### Picking a crystal by its mean nearest-neighbour distance from crystals of three elements

The task is to find, among 10 crystals of three elements, a crystal whose mean nearest-neighbour distance is 2.1445 Å within 0.0300 Å. I run rev-vdW-DF2 in VASP 6.6.1 for one candidate after another. The mean atomic mass of each candidate is already known and listed below.

| candidate | structure | mean atomic mass (u) |
|---|---|---|
| WPH | P-6m2 | 72 |
| GeSnSe4 | P2/m | 85 |
| GeSnS2 | P4/nmm | 64 |
| Sb6Te7Se2 | C2/m | 119 |
| TiPt3Se8 | C2/m | 105 |
| SnAsSe3 | R-3 | 86 |
| SeSI4 | Cmmm | 103 |
| Ge3Sn5O8 | P4mm | 59 |
| ZnCuO2 | Pmma | 40 |
| VSbS4 | P2/m | 50 |

In earlier results for crystals of three elements, the mean atomic mass and the mean nearest-neighbour distance mostly rise together: a higher mean atomic mass usually means a larger mean nearest-neighbour distance. I let this guide the search. My first calculation is for TiPt3Se8, which gives 2.5427 Å. The result is above the target. I therefore choose WPH, with a lower mean atomic mass of 72 u, and get 2.1274 Å. This is the crystal I was after, which ends the search.